This workflow searches 8 crystals with the wurtzite structure for a lattice parameter c of 6.661 Å, accepting results within 0.060 Å. Each candidate is calculated in turn with r2SCAN in GPAW. Below, the candidates are listed together with their mean atomic mass, which is known beforehand.

| candidate | mean atomic mass (u) |
|---|---|
| ZnTe | 96.49 |
| BAs | 42.87 |
| LiBr | 43.42 |
| BP | 20.89 |
| HgS | 116.33 |
| CuH | 32.28 |
| BeSe | 43.99 |
| PdO | 61.21 |

Among crystals with the wurtzite structure, a higher mean atomic mass has mostly gone with a larger lattice parameter c in earlier results. The search uses this to decide which candidate to try.

First, BAs is calculated, giving 5.577 Å. Since the value is too low, ZnTe is tried next because of its higher mean atomic mass of 96.49 u. Its result is 7.082 Å. As the value exceeds the target, a crystal with a lower mean atomic mass is chosen next. This is PdO, at 61.21 u, and the result is 6.620 Å. That matches the target within the tolerance, and the search stops.